# Adjusting share of Nb replaced by Pb to reach a target lattice parameter c in Nb2WMo (Pmm2)

This entry records a search for the share of Nb replaced by Pb at which Nb2WMo (Pmm2) has a lattice parameter c of 9.20 Å, to within 0.01 Å. All runs use PET-OMat-S in UPET. Only the settings 0, 6.25, 12.5 and 25 % were available for the calculations.

Starting at 25 %, the calculation yielded 9.24 Å. Because the first run was made at the extreme setting and its result was too high, the search can proceed in one direction only. The run at 6.25 % followed and gave 9.22 Å. The target was approached but not reached. The next run was therefore made further along, at 0 %, and it gave 9.20 Å. With 9.20 Å at 0 %, the target of 9.20 Å is met. The search is complete after three runs.